# Adjustment of the band gap of CeO2 (fluorite) through the pressure

The pressure at which the band gap of CeO2 (fluorite) reaches 2.28 eV, within 0.01 eV, is determined from calculations with r2SCAN in GPAW 26.7.0. The set of settings for which runs are possible is limited to 0, 2.5, 5 and 10 GPa.

The search is started at 10 GPa, which yields 2.33 eV.

With the first run placed at the extreme setting and its value too high, all remaining candidates lay on one side. Of these, 2.5 GPa was calculated next and yielded 2.22 eV.

Assuming a linear dependence between the last two points, the target would be reached at about 6.6 GPa. At 5 GPa, the nearest setting available, 2.26 eV is obtained.

No setting was found within the tolerance. The target, 2.28 eV, falls between the values for the neighbouring settings 5 GPa and 10 GPa, of which 5 GPa comes closest with 2.26 eV. A straight line between them gives the target at approximately 6.4 GPa.